Task: among 12 crystals that contain germanium, find one with a density of 6.6 g/cm³ ± 0.2 g/cm³. Candidates are calculated one by one with LDA in VASP.

Candidates and their mean atomic masses, known in advance:

```
candidate           mean atomic mass (u)
MoSiGe (I4mm)                         66
HfNbSiGeO8 (I-4m2)                    42
GeTe2 (P3_221)                       109
Co2NiGe2 (P3m1)                       64
SiGeN2O (Cm)                          29
SiGe (Imm2)                           50
In2Cd3GeO8 (Cm)                       55
GeSnSeS (P4/mmm)                      76
Nb3Ge (Cu3Au type)                    88
Zn2SiGeP4 (I-4)                       44
In2Ge2O5 (P-3m1)                      51
Ni2SiGe (P2_1)                        55
```

Previous results show that, for crystals that contain germanium, the mean atomic masses and densities mostly rise together: a higher mean atomic mass goes with a higher density. The choice was made accordingly. The search begins with Nb3Ge, which gives 8.9 g/cm³. Too high. Next is Co2NiGe2, whose mean atomic mass is lower (64 u). Result: 8.8 g/cm³. This is too high, so a crystal with a lower mean atomic mass is taken next: HfNbSiGeO8, with 42 u. It gives 6.4 g/cm³. With this result the search ends, since this crystal is the one being looked for.